Using TPSS in VASP 6.6.1, I looked for the biaxial strain in the (010) plane at which the band gap of BaSn2PbO6 (Pmm2) equals 1.99 eV to within 0.04 eV. The structures themselves come from an earlier relaxation with r2SCAN. I could only run the calculations at -4.5, -3, -1.5 and 0 %, so the answer has to come from those settings.

At 0 %, the result is 1.28 eV.

Because I had started at an extreme setting and fallen short, there was only one direction left to go. I moved to -3 % and obtained 1.79 eV.

By a straight line through the last two points, the target should lie around -4.2 %. At -4.5 %, the nearest setting, the result is 2.01 eV.

Since this is within the tolerance, there was no need for another run.

The following table collects each of the runs mentioned so far, from first to last.

| strain (%) | band gap (eV) |
|---|---|
| 0 | 1.28 |
| -3 | 1.79 |
| -4.5 | 2.01 |